**Searching films that contain tantalum for a wanted ionisation energy**

Among 10 films that contain tantalum, which one has an ionisation energy close to 6.2 eV? We accept anything within 0.1 eV. Each run is an HSE06 calculation in VASP 6.6.1. One point on the geometry. The structures come from an earlier relaxation with PBEsol. From earlier calculations, we already know the band gap of each candidate. Here they are.

```
candidate      crystal structure    film  band gap (eV)
TaCuS3(001)                 Pnma  17.5 Å          1.213
LaTaO4(001)               P2_1/c   7.6 Å          5.574
TaBiTe4(100)              Pmn2_1   7.7 Å          0.985
Ta2O5(001)                  C2/c  10.7 Å          3.997
LiTaO3(11-20)                R3c  10.3 Å          4.977
NaTaO3(001)                 Pnma   5.5 Å          5.005
TaVO5(010)                P2_1/m   9.3 Å          2.550
TaNbO5(010)                   Cm   9.6 Å          3.533
TaNbAs2(010)                Imm2   3.4 Å          0.301
Ta2FeO6(100)            P4_2/mnm   9.6 Å          1.932
```

Here is a rule of thumb for films that contain tantalum. When the band gap is larger, the ionisation energy is mostly higher, too. Earlier results support this, and we use it to choose.

1. We calculate TaNbAs2(010) first and get 5.1 eV.
2. The value is below the target. Next comes a crystal with a larger band gap: Ta2FeO6(100), at 1.932 eV. Its result is 6.6 eV.
3. Fit a line through the two latest results. It suggests a band gap of roughly 1.497 eV. Among the rest, TaCuS3(001) is closest with 1.213 eV. That gives 6.2 eV.

That is close enough to the target. This crystal is the one, and it took three runs to find.